Take AuPd2 (Immm). We change its shear strain between [100] and [010] until the minimum optical phonon frequency is 85.52 cm⁻¹, within 0.40 cm⁻¹. The calculations are EAM, done in LAMMPS 22 Jul 2025. The catch is that runs exist for 0, +2.25, +4.5 and +6.75 % and for nothing in between.

At 0 %, the first run gives 89.30 cm⁻¹. With the extreme setting yielding an excessive value in the first run, the remaining candidates all lie on a single side. The subsequent calculation at +4.5 % returns 85.40 cm⁻¹.

This is close enough to 85.52 cm⁻¹. We are done, after two runs. An interpolation between the runs puts exactly 85.52 cm⁻¹ at roughly +4.36 %.